## Finding the strain along [100] under uniaxial stress that gives CoIr3Ru2 (Amm2) the wanted mean nearest-neighbour distance

I wanted to find the strain along [100] under uniaxial stress at which CoIr3Ru2 (Amm2) had a mean nearest-neighbour distance of 2.6543 Å, to within 0.0010 Å, and ran SevenNet-0 calculations in SevenNet to find it. The calculations could only be run at -2, -1, 0, +1 and +2 %.

My first run was at 0 %. It gave 2.6500 Å. With the result too low, I used the fact that stretching a crystal usually moves its atoms apart to pick the side of the next step. +1 % gave 2.6549 Å. With that run inside the tolerance, the search was complete after two runs.